Among 14 point defects in crystals that contain boron, I looked for a substitution energy of 1.384 eV to within 0.100 eV, calculating one candidate at a time with PBE in GPAW. Earlier calculations already give the distance to the site's neighbours of each candidate, and I have collected them in the table below.

```
candidate  crystal structure                                                                 defect  mean distance to neighbours (Å)
B2TeS2                I4_1md                                             Sn-doped, cell of 30 atoms                            2.628
In2BAs2P               I-4m2                                             Zn-doped, cell of 30 atoms                            2.576
Al2BAs3                 P3m1                                             Ge-doped, cell of 24 atoms                            2.062
LiBC                P6_3/mmc                                             Mg-doped, cell of 54 atoms                            2.380
GaBAs2                   R3m                                             Al-doped, cell of 28 atoms                            2.397
Al2B3P5                  R3m                                             Ti-doped, cell of 30 atoms                            2.330
BP                         –                                      Si-doped, sheet, cell of 32 atoms                            2.216
BAs                 wurtzite     Sn-doped, −2% biaxial strain in the (0001) plane, cell of 36 atoms                            2.202
AlGaBAs3              C222_1                                             Hg-doped, cell of 24 atoms                            2.580
TaB2                  P6/mmm  Zr-doped, +0.75% biaxial strain in the (0001) plane, cell of 24 atoms                            2.470
Zr2BC                   R-3m                                             Nb-doped, cell of 28 atoms                            2.331
CaB6                   Pm-3m                                             Sr-doped, cell of 56 atoms                            3.062
ScNbB4                  Pmmm                                              S-doped, cell of 24 atoms                            1.983
VB2                   P6/mmm                                             Ti-doped, cell of 24 atoms                            2.322
```

Among point defects in crystals that contain boron, earlier results suggest that a larger distance to the site's neighbours mostly goes with a lower substitution energy. That gave me a way to choose. The first candidate is Sr-doped CaB6, and its substitution energy comes out as -0.271 eV. The result is below the target, so I picked Hg-doped AlGaBAs3, whose distance to the site's neighbours is smaller at 2.580 Å. It gives 0.833 eV. The linear estimate from the last two results is a distance to the site's neighbours of about 2.339 Å. Nb-doped Zr2BC, with 2.331 Å, is nearest among those left and gives -0.082 eV. That step with Nb-doped Zr2BC took me further from the target, which shows that the distance to the site's neighbours is not everything. The search goes on. Falling short of the target, I turned to a crystal with a smaller distance to the site's neighbours, Ge-doped Al2BAs3 at 2.062 Å. It gives 1.359 eV. This crystal fits the target of 1.384 eV, and I stopped there after four runs.